We determine the shear strain between [110] and [001] at which LaAlO3 (I4/mcm) has an effective electron mass of 0.561 mₑ. The tolerance is 0.005 mₑ. Calculations use r2SCAN as implemented in VASP. Calculations are available only at 0, +1.5, +3 and +4.5 %.

We start at +4.5 %. This gives 0.649 mₑ.

The first run used a setting at one end of the range and gave a value that is too high. Only settings on one side remain. The next run therefore uses +1.5 %, which gives 0.624 mₑ.

The last step approached the target without reaching it. We push on to 0 % and obtain 0.558 mₑ.

The target, 0.561 mₑ, is thus met within the tolerance. In total the search took three runs.